Finding the strain along [1-100] under uniaxial stress at which Zn3Cd3Te4Se2 (P3m1) reaches a target volume per atom

This section seeks the strain along [1-100] under uniaxial stress that brings the volume per atom of Zn3Cd3Te4Se2 (P3m1) to 30.812 Å³, within 0.010 Å³. The calculations are done with SevenNet-0 in SevenNet. Only the settings 0, +1, +2 and +3 % were available for the runs.

At 0 %, the first run yields 30.722 Å³. It is known that stretching a crystal usually gives it more volume. With the present value too low, the next run therefore uses +1 %, which yields 30.819 Å³.

Since this result is close enough to the target of 30.812 Å³, the search ends. By interpolation between the runs, the exact value of 30.812 Å³ corresponds to about +0.93 %.